This study identifies, by calculation, the pressure required for the density of GaIn3Se3S (P3m1) to equal 5.77 g/cm³ within 0.04 g/cm³. All runs use PBEsol+D3 as implemented in SIESTA. No settings other than 0, 2, 4 and 8 GPa were included in the calculations.

The search begins at 8 GPa, where the value is 6.16 g/cm³.

The result to date is too high. It is established that pressure raises the density, so the search continues with 2 GPa, for which a value of 5.58 g/cm³ is obtained.

The last two runs, joined by a straight line, indicate a setting of about 4.0 GPa. The nearest available choice is 4 GPa, returning 5.80 g/cm³.

The result agrees with 5.77 g/cm³ to within the tolerance, so the search ends here, after three runs in total.